The goal here is to find, among 14 crystals of four elements, one with a minimum direct gap of 0.83 eV, within 0.10 eV. Candidates were calculated one after another with r2SCAN+D4 in VASP. The geometries used here come from an earlier relaxation with r2SCAN+D3(BJ), not with the method that produced the tabulated values.

For each candidate the mean atomic mass is already known. It is listed here.

| candidate | structure | mean atomic mass (u) |
|---|---|---|
| Na4SrTe2F2 | P4/mmm | 52.5 |
| GaIn3Te2Se2 | P3m1 | 103.4 |
| GaInSeS | Cm | 73.9 |
| AlGa2BN4 | Pmm2 | 29.2 |
| Bi2Sb4Te8Se | Cm | 133.7 |
| CuBiSeCl2 | Cmcm | 84.5 |
| Li2MgCdF6 | P4/mmm | 26.5 |
| MgGa2SiO6 | P-6m2 | 28.8 |
| La2SeCl2F2 | R-3m | 66.5 |
| In4TeSeS2 | Cm | 91.2 |
| GaInTeSe | R3m | 97.8 |
| Ga3In3Te2Se4 | Cm | 93.7 |
| Bi2Sb2Te5Se | Pm | 137.8 |
| MgCdH4O4 | C2/m | 20.5 |

Among crystals of four elements, a higher mean atomic mass has mostly gone with a smaller minimum direct gap in earlier results, and the search uses this.

The first candidate is Bi2Sb4Te8Se, whose minimum direct gap comes out at 0.47 eV. Since the value is too low, the next candidate should have a lower mean atomic mass. That is GaIn3Te2Se2, at 103.4 u, and it yields 0.66 eV. A straight-line estimate through the last two results lands at a mean atomic mass of about 76.3 u. Since GaInSeS, at 73.9 u, is closest among the rest, it was run next and gave 1.96 eV. Drawing a straight line through the two most recent results gives a mean atomic mass of roughly 99.5 u. Among those left, GaInTeSe (97.8 u) is nearest, and its result is 0.43 eV. A linear estimate from the last two results points to a mean atomic mass near 91.6 u. The closest remaining candidate is In4TeSeS2, at 91.2 u, which yields 1.00 eV. Too high, so we looked for a higher mean atomic mass. The choice is Ga3In3Te2Se4, whose mean atomic mass is 93.7 u, and the result is 0.90 eV. Ga3In3Te2Se4 meets the target with 0.90 eV, after six runs.